Worked exercise: using PET-OMAD-S+D3(BJ) in UPET, determine the biaxial strain in the (001) plane for which the mean nearest-neighbour distance of Ba2ZrTiO6 (Fm-3m) equals 2.157 Å to within 0.001 Å. The settings at which a run can be made are 0, +1.5, +3 and +4.5 %, and none besides.

We begin at +1.5 % and obtain 2.164 Å. As the current value is too high and stretching a crystal usually moves its atoms apart, the search moves to 0 %. This gives 2.156 Å. This lies within the tolerance, so we are finished after two runs. If we interpolate between the calculated points, exactly 2.157 Å corresponds to about +0.19 %.